We want the biaxial strain in the (111) plane at which C (diamond) has a birefringence of 0.0218. A deviation of up to 0.0040 is acceptable. The calculations use PBE in Quantum ESPRESSO. The calculations are limited to the settings -1.5, -0.75, 0, +0.75 and +1.5 %.

A first calculation at 0 % yields 0.0000. The result is below the target. To learn which way the value moves, we run at −0.75 %. This gives 0.0207. This is within the tolerance. The search ends here.